Among 9 crystals that contain sodium, which one has a Young's modulus of 17.85 GPa to within 1.00 GPa? We calculate the Young's modulus with PET-OMAD-S in UPET, taking one candidate at a time.

Earlier calculations provide the mean nearest-neighbour distance of every candidate. These values are collected in the following table.

```
candidate     structure  mean nearest-neighbour distance (Å)
NaLiN2O6            R-3                               1.4585
Na2IBr           P4/mmm                               3.0902
KNaSe      half-Heusler                               3.1374
KNa3              Fm-3m                               3.8426
NaPdPSe4         I4/mcm                               2.3904
Na5Li3Te4         P-43m                               3.0051
KNa3F4            Pm-3m                               2.4404
Na4HCl3           Pm-3m                               2.7544
NaLiHgTe2         P-4m2                               2.8978
```

The search is guided by a trend seen in earlier results for crystals that contain sodium, namely that those with a larger mean nearest-neighbour distance mostly have a lower Young's modulus. For KNa3, the first candidate, the calculation yields 4.88 GPa. Since the value is too low, we choose KNaSe, which has a smaller mean nearest-neighbour distance of 3.1374 Å. The calculation yields 18.51 GPa. This is close enough to the target of 17.85 GPa, so this is the crystal we set out to find.